For TiO2 (P4_2/mnm), where does the mean nearest-neighbour distance hit 1.937 Å, to within 0.001 Å, as we vary the strain along [001] under uniaxial stress? We find out with PBEsol in VASP. What we have to work with is a fixed set of settings, namely -1, 0, +1 and +2 %.

Our opening run at 0 % yields 1.944 Å. The value so far is too high, and since stretching a crystal usually moves its atoms apart, the next setting to try is -1 %, which gives 1.937 Å. That result is within the tolerance, and the search ends.